We determine the thickness of a film with (11-20) faces for which the mean nearest-neighbour distance of NaAlSeS (R3m) equals 2.458 Å within 0.003 Å, and we do so by running LDA calculations in GPAW 26.7.0. Our runs are limited to the settings 5.4, 9, 12.6 and 16.2 Å.

The search starts at 9 Å, where the result is 2.433 Å. Because the result is too low and one run gives no direction, we add a run at 16.2 Å, which yields 2.473 Å.

Because one result at 9 Å and one at 16.2 Å enclose the target, we place the next run at 12.6 Å, between them, which gives 2.457 Å. The result falls within the tolerance, so no further run is needed.